# Matching a target ionisation energy within films that contain germanium

This search covered 12 films that contain germanium and sought an ionisation energy of 5.621 eV, within 0.060 eV. Each candidate was calculated individually with HSE06 using VASP 6.6.1. The geometries were taken from an earlier relaxation with PBEsol. The following table lists the candidates together with their band gap, taken from earlier calculations.

| candidate | crystal structure | film | band gap (eV) |
|---|---|---|---|
| GeSnTe2(010) | Cm | 6.5 Å | 0.6 |
| GeSnTeSe(11-20) | R3m | 8.3 Å | 1.0 |
| Ge2Pb3Te5(11-20) | – | 11 Å, Ge at the surface | 0.4 |
| HfPtGe(110) | half-Heusler | 10.8 Å | 0.3 |
| Ge3Sn(10-10) | P-3m1 | 10.8 Å, H-capped | 1.0 |
| Ag2GeS3(010) | Cmc2_1 | 10.4 Å | 2.0 |
| GePbSeS(100) | Pmn2_1 | 8.0 Å | 1.4 |
| Ge3Sn3Se4O8(001) | – | 8 Å, Se at the surface | 0.8 |
| Ge3TeSeS(11-20) | P3m1 | 7.9 Å | 1.1 |
| MgGeAs2(110) | I-42d | 10.6 Å | 1.5 |
| Cs2GeCl6(111) | Fm-3m | 11.8 Å | 3.7 |
| SiGe5C6(10-10) | P31m | 14.3 Å | 0.7 |

For films that contain germanium, earlier results indicated that the ionisation energy was mostly higher when the band gap was larger. The choice of candidates followed this trend.

The first candidate was Ge3TeSeS(11-20), with a calculated ionisation energy of 4.994 eV. To raise the result, we selected Ag2GeS3(010), whose band gap of 2.0 eV was larger, and obtained 6.259 eV. Drawing a straight line through the last two results gave an estimated band gap of about 1.5 eV. The closest remaining candidate was MgGeAs2(110), with 1.5 eV, which gave 5.644 eV. This value fell within the tolerance, so the crystal was accepted and the search was concluded.